For ZnCu2GeSe4 (I-42m), the biaxial strain in the (001) plane is varied until the mean nearest-neighbour distance equals 2.4208 Å within 0.0008 Å. Each run is a PBEsol calculation in SIESTA. The set of permitted settings is 0, +1, +2 and +3 %. Runs outside this set are not possible.

Starting at +3 %, the calculation gives 2.4362 Å. Status: too high. Because stretching a crystal usually moves its atoms apart, the search moves to +1 %, which yields 2.4254 Å.

Drawing a straight line through the last two points puts the target near +0.1 %. The run at 0 %, the closest available setting, gives 2.4206 Å. This satisfies the tolerance, so no further runs are needed. Total: three runs.